Screening crystals of four elements for their maximum zone-centre phonon frequency without LO shift

Among 10 crystals of four elements, which one has a maximum zone-centre phonon frequency without LO shift of 318.5 cm⁻¹ to within 20.0 cm⁻¹? We calculate the maximum zone-centre phonon frequency without LO shift with PBEsol in VASP 6.6.1, taking one candidate at a time. Earlier calculations provide the bulk modulus of every candidate. These values are collected in the following table.

| candidate | structure | bulk modulus (GPa) |
|---|---|---|
| MnZnCl2F2 | Cmmm | 78.8 |
| Al2GaAsP2 | Imm2 | 81.0 |
| MgPbSeS | R3m | 63.1 |
| CdAg2SiS4 | I-42m | 69.0 |
| Mg4HfSiO8 | F-43m | 159.9 |
| AlIn2SbAs2 | I-4m2 | 54.8 |
| Sc2TaNbO8 | P2 | 179.1 |
| NaLaMg4As4 | P2/m | 51.6 |
| HgPb2TeS2 | P3m1 | 27.1 |
| GaInAsP | Pmm2 | 67.5 |

For crystals of four elements, earlier results indicate that the maximum zone-centre phonon frequency without LO shift is mostly higher where the bulk modulus is higher. The choice of candidates follows this trend.

Starting with NaLaMg4As4, we obtain a maximum zone-centre phonon frequency without LO shift of 298.0 cm⁻¹.

The result lies below the target, and we therefore turn to a crystal with a higher bulk modulus: AlIn2SbAs2, whose bulk modulus is 54.8 GPa. It gives 323.5 cm⁻¹.

This value lies within the tolerance of the target, so this crystal is the one we were looking for.